# Finding the wanted minimum direct gap among crystals of space group P-6m2 that contain bismuth

We search 11 crystals of space group P-6m2 that contain bismuth for a minimum direct gap of 0.37 eV, with a tolerance of 0.07 eV. Candidates are calculated one by one using r2SCAN in the unnamed code.

For each candidate the volume per atom is already known from previous calculations, as shown below.

```
candidate,volume per atom (Å³)
Na6BiSb,29.923
AuBiS2,27.890
ScAlBi2O6,13.736
K3Na3Bi2,38.237
Ca3BiP,36.471
Rb3K3Bi2,48.687
Sr3BiP,43.121
NaBiS2,29.803
Ba3BiP,49.711
K3Li3Bi2,34.329
Sc2AlBiO6,12.876
```

Within crystals of space group P-6m2 that contain bismuth, earlier results show that the minimum direct gap is mostly smaller when the volume per atom is larger. Candidates are chosen with this in mind.

First we calculate K3Li3Bi2: the minimum direct gap is 0.59 eV.

We need a lower value and therefore a larger volume per atom. The next candidate, K3Na3Bi2 (38.237 Å³), yields 0.35 eV.

The result matches the target of 0.37 eV, so this is the crystal sought. The search ends after two runs.